At which biaxial strain in the (0001) plane would the mean nearest-neighbour distance of Li2TaNbO6 (R3) come to 1.955 Å, within 0.002 Å? This was determined by PBE calculations in VASP. Calculations could be carried out only at -1.2, 0, +1.2 and +2.4 %.

Starting at 0 %, the calculated value was 1.960 Å. Because stretching a crystal usually moves its atoms apart, a result that was too high indicated which side to search next. The workflow ran -1.2 % and obtained 1.949 Å. The target of 1.955 Å fell between the results of -1.2 % and 0 %, two neighbouring settings, and neither result was within the tolerance. The search therefore ended without a match. Of the two, 0 % came closest, with 1.960 Å. Interpolating linearly between the two results gave an estimate of about -0.5 % for the target.